Which of the crystals of space group R3 has the band gap I was after

I wanted to find, among 10 crystals of space group R3, one with a band gap of 1.46 eV give or take 0.10 eV. Each candidate was calculated in turn with PBE+D3(BJ) in CP2K. I started from the mean atomic mass, which is known for all candidates:

```
candidate      mean atomic mass (u)
MgZnSn2O6                        42
AlGa2InO6                        38
Sn3SeS5                          66
Sn3Se5S                          87
Li3SI                            36
Ca3SiGe5                         57
MgCdSn2O6                        47
AlGaIn2Se6                       80
MgZnCd2Sn4O12                    49
AlGa2InSe6                       76
```

For crystals of space group R3, earlier results show that those with a higher mean atomic mass mostly have a smaller band gap, so I used that to guide the choice.

The first run, on Li3SI, gives 3.66 eV. With the value too high, the next candidate is Sn3SeS5, with a higher mean atomic mass (66 u). It yields 0.78 eV. A linear estimate from the last two results gives a mean atomic mass of roughly 59 u, so I went with Ca3SiGe5 (57 u), the closest left, and got 0.00 eV. That result for Ca3SiGe5 goes against the trend, so the mean atomic mass alone doesn't decide it. I continued from this point. To bring the value up, AlGa2InO6 is chosen for its lower mean atomic mass (38 u). Result: 2.42 eV. Linearly, the last two results point to a mean atomic mass of about 46 u. The nearest remaining crystal is MgCdSn2O6 with 47 u. It comes out at 1.47 eV. This is the one, and the search ends here.